## Finding the biaxial strain in the (110) plane that gives Ba2NbRuO6 (P4/mmm) a chosen mean nearest-neighbour distance

The aim is to find the biaxial strain in the (110) plane at which Ba2NbRuO6 (P4/mmm) has a mean nearest-neighbour distance of 2.180 Å, to within 0.001 Å. Each trial setting is calculated with PBE using VASP. Runs are available at 0, +0.8, +1.6 and +2.4 % and at no other settings.

The first run, at 0 %, gives 2.173 Å. The value obtained so far is too low. Since stretching a crystal usually moves its atoms apart, the next run uses +0.8 %, which gives 2.180 Å. With this result inside the tolerance, we stop after two runs.